The question addressed by these PET-OMAD-S calculations in UPET is at which strain along [0001] under uniaxial stress the density of HfWCN (P3m1) equals 14.51 g/cm³, within a tolerance of 0.01 g/cm³. Runs can be performed at 0, +0.5, +1 and +1.5 %, and at no settings in between.

A first calculation at 0 % returns 14.59 g/cm³.

At this point the result is too high. It is known that stretching a crystal usually lowers its density. This points the search toward +1 %, where the value is 14.51 g/cm³. Since this falls within the tolerance, the search is finished.